We search for the pressure at which the mean nearest-neighbour distance of Sr2HfRuO6 (P4/mmm) equals 2.159 Å within 0.002 Å, using PBE in CP2K. Runs can only be done at 0, 2.5, 5 and 10 GPa. Nothing in between is available.

The first run, at 0 GPa, gives 2.179 Å. We know that pressure usually brings the atoms closer together. With the value so far too high, the next setting to try is 2.5 GPa. It gives 2.169 Å.

From a linear estimate through the last two points, the target lies near 5.0 GPa. The closest available setting, 5 GPa, yields 2.159 Å. This meets the tolerance, which ends the search after three runs.